The question is which strain along [0001] under uniaxial stress brings the volume per atom of LaYO3 (P3m1) to 15.023 Å³, within 0.006 Å³. It is answered with PET-MAD-S 1.6 in UPET 0.3.1. Values are available at -0.5, 0, +0.5 and +1 %. Other settings have no entries.

We start at 0 %. This gives 14.974 Å³. So far the result is too low. We know that stretching a crystal usually gives it more volume. This points to +1 %, which gives 15.067 Å³. The last two runs give a linear estimate of about +0.53 %. The next run is at +0.5 %, the nearest available setting. It gives 15.026 Å³. The result is within the tolerance, so no further run is needed.